Among 8 crystals of space group Imma, we look for one with a density of 6.75 g/cm³ ± 0.20 g/cm³. Candidates are calculated one by one with PBE+D3 in CP2K 2026.2. The mean atomic mass of each candidate is known in advance and given below.

| candidate | mean atomic mass (u) |
|---|---|
| Ag2IBr | 105.6 |
| NaBiSe2 | 97.5 |
| LaZn2 | 89.9 |
| LaGaO3 | 51.3 |
| AlGaH6 | 12.8 |
| RbNa3F4 | 28.8 |
| LaAlO3 | 42.8 |
| CaZn2 | 56.9 |

In earlier results on crystals of space group Imma, the density was mostly higher for those with a higher mean atomic mass. This trend guides the choice. The search starts with RbNa3F4, which yields 2.89 g/cm³. Since the value falls short of the target, we pick NaBiSe2, with a higher mean atomic mass of 97.5 u. Its result is 6.11 g/cm³. The last result is below the target, so Ag2IBr follows, whose mean atomic mass of 105.6 u is higher. It yields 6.66 g/cm³. The result meets the target, so this crystal ends the search.